I searched 10 crystals that contain aluminium for a band gap of 1.743 eV within 0.100 eV. The band gap of each candidate was computed individually with PBE in SIESTA.

Earlier calculations give the formation energy for every candidate, as shown below.

| candidate | formation energy (eV/atom) |
|---|---|
| Sc3Al2InN6 (P3m1) | -1.4033 |
| ScAl3N4 (Cc) | -1.5585 |
| AlAuS2 (C2/m) | -0.4809 |
| AlCuSe2 (I-42d) | -0.5960 |
| Al2GaIn3As3N3 (Cm) | -0.2723 |
| LuAl2BiO6 (P4/mmm) | -2.6787 |
| AlGa4SbP4 (Cm) | -0.3802 |
| Al6NiAg (P-6m2) | -0.0103 |
| AlGa2PN2 (P3m1) | -0.5678 |
| LaYAl2O6 (I-42m) | -3.3397 |

The choice was guided by earlier results for crystals that contain aluminium, in which a higher formation energy mostly came with a smaller band gap. I began with LuAl2BiO6, which gave 2.272 eV. With the result too high, a higher formation energy was called for, and ScAl3N4 (-1.5585 eV/atom) came next, giving 3.689 eV. The result for ScAl3N4 moved away from the target, against the rule of thumb, so the formation energy is not all that counts. With the result too high, a higher formation energy was called for, and Al6NiAg (-0.0103 eV/atom) came next, giving 0.000 eV. From the last two results, a linear estimate pointed to a formation energy of about -0.7418 eV/atom. Among the remaining candidates, AlCuSe2 was closest, with -0.5960 eV/atom, and its result was 1.099 eV. To bring the value up, I chose Sc3Al2InN6, whose formation energy is lower at -1.4033 eV/atom. Its result was 1.808 eV. This crystal is the one that was sought, and the search ended after five runs.